At which pressure does the band gap of MgZnO2 (P-4m2) reach 2.00 eV, within 0.01 eV? Calculations with PBE in FLEUR MaX-R8.1 answer this. Before these calculations, all crystal structures had been relaxed with PBEsol. Results can be obtained at 0, 4, 8 and 12 GPa only.

The search starts at 8 GPa. The result is 2.18 eV. This is too high. One run does not show which way to go, so a second run follows at 12 GPa. It gives 2.26 eV.

A straight line through the last two runs reaches the target near -1.0 GPa. The nearest available setting is 0 GPa, which gives 2.01 eV. This meets the target of 2.00 eV. The search took three runs.